The aim is the shear strain between [001] and [100] that brings the mean nearest-neighbour distance of In4SbP2N (P-4m2) to 2.4810 Å, within 0.0006 Å. Calculations with PBEsol in SIESTA answer this. Computations were restricted to 0, +2.25, +4.5 and +6.75 %.

At +4.5 %, the first run yields 2.4769 Å. Too low, but with one run the direction is unknown. A second run at +6.75 % gives 2.4747 Å. A linear estimate from the last two runs puts the target at about +0.3 %. The nearest setting available is 0 %, which gives 2.4828 Å. A straight line through the last two runs reaches the target at about +1.5 %. The nearest available setting, +2.25 %, gives 2.4798 Å. Between the neighbouring settings 0 % and +2.25 % the result passes the target of 2.4810 Å, yet neither run is within tolerance. The nearest result is 2.4798 Å, from +2.25 %. Interpolating linearly gives about +1.4 % for the target.